Search over biaxial strain in the (100) plane for a chosen mean nearest-neighbour distance of Al5In2 (C2/m)

At which biaxial strain in the (100) plane does the mean nearest-neighbour distance of Al5In2 (C2/m) reach 2.786 Å, within 0.001 Å? I answer this with LDA calculations in GPAW 26.7.0. The available settings are -1, -0.5, 0, +0.5 and +1 %. I cannot run the calculation at any other value.

Starting at +0.5 %, I get 2.772 Å. That is too low, and one run does not tell me which way to go, so I make a second run at 0 %. It gives 2.778 Å.

Drawing a straight line through the last two points, I expect the target at about -0.67 %. The run at -0.5 %, the nearest setting, gives 2.786 Å. This result is close enough to the target of 2.786 Å, and I end the search after three runs.